This entry searches 11 crystals of space group Pmmm for one with a formation energy of -0.331 eV/atom, within 0.020 eV/atom. Candidates are calculated one by one with PBEsol in the unnamed code.

Known mean atomic mass for each candidate:

```
candidate    mean atomic mass (u)
VNi4Mo                       63.6
MnFeNi2                      57.0
Lu2FeCoC2                    81.5
InFe3Co2Ir2                  98.1
CoNiMo2                      77.4
MnGaNiRh                     71.6
NbW2Mo                      139.1
TiTaCu2                      89.0
Ca3SnSe4                     69.4
Al5Ir                        54.5
Nb3AgPtW3                   141.6
```

The choice follows a trend seen in earlier results for crystals of space group Pmmm. There, a higher mean atomic mass mostly means a higher formation energy.

First candidate: Nb3AgPtW3, with 0.088 eV/atom. The result is above the target. NbW2Mo has a lower mean atomic mass (139.1 u) and is tried next. It gives -0.079 eV/atom. This is too high. The next candidate is InFe3Co2Ir2, whose mean atomic mass is lower, at 98.1 u. It gives 0.089 eV/atom. For InFe3Co2Ir2, the value moved the wrong way. The mean atomic mass is not the only factor. The search goes on. Since the value is above the target, a crystal with a lower mean atomic mass comes next. MnGaNiRh, whose mean atomic mass is 71.6 u, yields -0.342 eV/atom. That matches -0.331 eV/atom. Search done after four runs.